There are 12 crystals that contain oxygen to choose from. We want one whose minimum direct gap is 1.65 eV, within 0.10 eV, and we calculate one candidate at a time with PBE in VASP. A different method, PBEsol, was used to relax the structures first. We start from what is known. The following table lists the mean atomic mass of each candidate.

```
candidate  structure  mean atomic mass (u)
SrZrAl2O6        R32                 32.88
TaAlPb2O6     P4/mmm                 71.83
Cs2PbO3         Cmcm                 86.84
TiGeO4         P-3m1                 30.75
InGaZnO4         R3m                 44.85
Mg2ZnCdO4       P3m1                 36.30
SiO2          I4/mmm                 20.03
MgTiO3          C2/m                 24.03
Mg2SiO4       spinel                 20.10
ZnCdMo2O8         P2                 41.47
Li2HgGeO4     C222_1                 43.89
Al2GaInO6      P-3m1                 33.45
```

For crystals that contain oxygen, earlier results suggest a pattern. Where the mean atomic mass is higher, the minimum direct gap is mostly smaller. We let this guide the search.

Our first calculation is for ZnCdMo2O8. The minimum direct gap is 2.31 eV. We are above the target, so the next crystal should have a higher mean atomic mass. InGaZnO4 fits, with 44.85 u, and gives 1.27 eV. We are below the target, so the next crystal should have a lower mean atomic mass. Li2HgGeO4 fits, with 43.89 u, and gives 1.62 eV. That is close enough to 1.65 eV, and the search ends with this crystal.